Maximum instantaneous d-shell moment search among crystals that contain oxygen

Goal: a maximum instantaneous d-shell moment of 1.842 μB, within 0.100 μB, among 12 crystals that contain oxygen. Method PBEsol+DMFT, program w2dynamics 1.1.5 on the bands of Quantum ESPRESSO 7.5, one crystal per run. Relaxation was done separately, with PBEsol. The DMFT results are for the paramagnetic state at 600 K. Earlier calculations give the following maximum lasting d-shell moment for the candidates.

| candidate | max. lasting moment of a d shell (μB) |
|---|---|
| Ba2ScRuO6 (Fm-3m) | 2.308 |
| Ba2LaRuO6 (R-3) | 2.396 |
| BaMoO3 (cubic perovskite) | 0.448 |
| La2CuO4 (I4/mmm) | 0.165 |
| Zn3CuO4 (Pm-3m) | 0.924 |
| Fe2N2O7 (C2/m) | 4.782 |
| CuO (rock salt) | 0.921 |
| V2ZnO6 (C2) | 0.060 |
| Ba2FePbO6 (Fm-3m) | 3.494 |
| SrMnSeO6 (P312) | 2.939 |
| NiWO4 (P2/c) | 1.814 |
| CaRh2O6 (P-31m) | 0.441 |

Earlier results for crystals that contain oxygen show that a larger maximum lasting d-shell moment mostly goes with a larger maximum instantaneous d-shell moment. This guides the choice of candidates here. CuO first. Result 0.962 μB. This is too low, so the next candidate has a larger maximum lasting d-shell moment: NiWO4, with 1.814 μB. It gives 1.871 μB. Accepted as the crystal looked for. Total: two runs.